For ZnCdSeS (P3m1), the aim is a band gap of 0.37 eV within 0.02 eV. The biaxial strain in the (11-20) plane is varied, and each setting is calculated with PBE in CP2K 2026.2. The calculations are restricted to the following settings: -1.5, 0, +1.5 and +3 %.

A first calculation at 0 % gives a value of 0.72 eV. This is too high, and a single run does not show which way to go. A second run at -1.5 % gives 0.74 eV. Moving the other way, to +3 %, gives 0.36 eV. This lies within the tolerance, which completes the search. An interpolation between the calculated points places the exact value of 0.37 eV near +2.92 %.

All runs discussed so far are summarized in the following table, listed in the sequence in which they were carried out.

| strain (%) | band gap (eV) |
|---|---|
| 0 | 0.72 |
| -1.5 | 0.74 |
| 3 | 0.36 |